# Finding the thickness of a film with (001) faces that gives SrSi (Cmcm) a chosen surface energy

We want to know at which thickness of a film with (001) faces the surface energy of SrSi (Cmcm) reaches 0.62 J/m², within 0.01 J/m². We answer this with PBE calculations in VASP. Runs are available at 6.1, 8.1, 10.1 and 12.2 Å and at no other settings.

A first calculation at 12.2 Å returns 0.59 J/m².

With the starting setting at the edge of what is available and its result below the target, the search can only proceed in one direction. It moves to 10.1 Å, where the calculation returns 0.62 J/m². With this result inside the tolerance, we stop after two runs.